Finding the strain along [110] under uniaxial stress that gives TaNbC2 (P4/mmm) a set Fermi velocity

We calculate the Fermi velocity of TaNbC2 (P4/mmm) with PBEsol in VASP at several values of the strain along [110] under uniaxial stress until it equals 8.689 ×10⁵ m/s within 0.008 ×10⁵ m/s. Runs are possible only at -0.75, 0, +0.75 and +1.5 %.

At 0 %: 8.751 ×10⁵ m/s.

This is too high. To find the direction, a second run at -0.75 % gives 8.772 ×10⁵ m/s.

Reversing direction, the run at +0.75 % gives 8.686 ×10⁵ m/s.

This matches 8.689 ×10⁵ m/s within the tolerance. The search ends after three runs.